## Determination of the biaxial strain in the (0001) plane at which YScB2O6 (R-3) reaches a specified minimum direct gap

This entry records the search for the biaxial strain in the (0001) plane at which the minimum direct gap of YScB2O6 (R-3) reaches 4.34 eV, within 0.01 eV. Each run is a PBE calculation performed in VASP. Calculations are available only at the following settings: 0, +1, +2 and +3 %.

Starting at 0 %, the value obtained is 4.46 eV. At the extreme setting used first, the value was too high. This leaves only the settings on one side to be tried. The run at +2 % gives 4.34 eV. This lies within the tolerance around the target of 4.34 eV, and the search ends after two runs.